The share of Y replaced by Sc required for a given volume per atom of YNiBi (half-Heusler)

The volume per atom of YNiBi (half-Heusler) depends on the share of Y replaced by Sc. The setting at which it reaches 20.3 Å³, within 0.1 Å³, is located here by calculations with PET-OMAD-S in UPET. Only the settings 0, 25, 50, 75 and 100 % are accessible to calculation.

At 75 %, the starting point, the result is 20.1 Å³. Being too low, this value calls for a second run, since the direction of change cannot be inferred from one result. At 25 % the value is 21.2 Å³. As 25 % and 75 % give results on opposite sides of the target, the next run is placed between them, at 50 %. Its result is 20.7 Å³. No available setting meets the tolerance. The results for 50 % and 75 %, which are neighbours, enclose the target of 20.3 Å³, and linear interpolation between them places it at about 67 %. The nearest result is that of 75 %, namely 20.1 Å³.